Which biaxial strain in the (0001) plane gives Co3RuSi4 (R3) a density of 7.10 g/cm³, within 0.02 g/cm³? Runs with MACE-MPA-0 in MACE settle this. The available settings are -2, -1, 0, +1 and +2 %. Runs cannot be performed anywhere else.

At +1 % the result is 7.00 g/cm³.

So far the result is too low, and stretching a crystal usually lowers its density. This points to −1 %, where we obtain 7.18 g/cm³.

Linearly, the target would lie at about −0.1 %. The closest setting available is 0 %. It gives 7.09 g/cm³.

That lies within the tolerance, and the search is complete after three runs.

For reference, all of the runs are set out below in the order in which they were made.

```
strain (%)  density (g/cm³)
1                      7.00
−1                     7.18
0                      7.09
```